### V3B4 (Immm): determination of the biaxial strain in the (010) plane required for a specified strain normal to the plane

The aim is to establish, by PET-MAD-S 1.6 calculations in UPET, the biaxial strain in the (010) plane at which the strain normal to the plane of V3B4 (Immm) equals 0.54 % to within 0.09 %. Only the settings -2, -1, +1 and +2 % are available for calculation.

The first run, at +2 %, gives -0.88 %. Because a crystal that is stretched in a plane usually gets thinner across it, a value that is too low points towards -1 %. That setting is run next and yields 0.48 %. The value falls within tolerance, which concludes the search after two runs.